The aim here is to find the pressure for which AlP (zinc blende) has a minimum direct gap of 3.68 eV, within 0.02 eV, using PBE+D3(BJ) calculations in CP2K 2026.2. Runs are limited to 0, 1.5, 3 and 6 GPa, and no intermediate settings are available.

The first run, at 0 GPa, gives 3.35 eV. A value that is too low at the outermost setting leaves only one direction for the search. The next run therefore used 3 GPa, and the value obtained was 3.62 eV. Moving further in the same direction, to 6 GPa, is the next step, since the last one was right but insufficient. It gives 3.72 eV. The settings 3 GPa and 6 GPa are neighbours, and their results bracket the target of 3.68 eV. Neither result is within the tolerance, so no setting satisfies the search. The best available is 6 GPa, which gives 3.72 eV, while a linear estimate places the target at about 4.8 GPa.